Which of 13 crystals of space group Amm2 has a minimum direct gap of 2.866 eV, within 0.200 eV? The candidates were calculated one at a time with HSE06@PBE in GPAW 26.7.0 to answer this. Before these calculations, all structures were relaxed with PBEsol.

For every candidate, the table below gives the mean atomic mass, which was known beforehand.

```
candidate     mean atomic mass (u)
Ag2IBr                      105.64
KYHf2Se6                     95.88
RbKNb2O6                     40.64
Al2GaInSbAs3                 73.13
BaSr3HF7                     44.52
SrHf2PbSe6                  112.56
Mg3CdSe4                     62.65
Ta3NbO10                     56.84
NaLi2O3                      14.14
Cs2BaSnBr5Cl                 95.68
KHf2BiO6                     70.11
NaLiB2Br8                    57.57
Ga4SiSnO10                   36.60
```

Earlier results for crystals of space group Amm2 show that those with a higher mean atomic mass mostly have a smaller minimum direct gap, and this guided the choice of candidates.

For Ga4SiSnO10, the first candidate, the calculated minimum direct gap is 4.318 eV. To bring the value down, the search moves to a higher mean atomic mass and takes Mg3CdSe4 (62.65 u), which gives 2.787 eV. This is the crystal that was sought, and the search ends here.